Question: which strain along [001] under uniaxial stress brings the density of NbCu3S4 (P-43m) to 4.18 g/cm³, within 0.01 g/cm³? We use r2SCAN calculations in VASP 6.6.1 to find out. You can run the calculation at -1, 0, +1 and +2 %, but at no other setting.

First we calculate at 0 %. This gives 4.15 g/cm³.

The value so far is too low. Since stretching a crystal usually lowers its density, we move to −1 %. It gives 4.18 g/cm³.

This lies within the tolerance. The search took two runs.